This search uses SevenNet-l3i5 in SevenNet 0.13.0 to find the biaxial strain in the (001) plane at which ZrHfSn2S8 (C2/m) reaches a strain normal to the plane of -1.2 % within 0.1 %. Keep in mind that the search is limited to the settings -2.4, -1.2, +1.2 and +2.4 %, because runs can only be carried out at these.

The first run, at -2.4 %, gives 1.2 %. The result so far is too high. Since a crystal that is stretched in a plane usually gets thinner across it, the next setting should lie on the side that corrects this, so we ran +1.2 %, which gave -0.6 %. A linear estimate from the last two runs puts the target at roughly +2.4 %. The nearest setting available is +2.4 %, and the run there yields -1.2 %. That is close enough to the target of -1.2 %, and no further runs were needed. In total the search took three runs.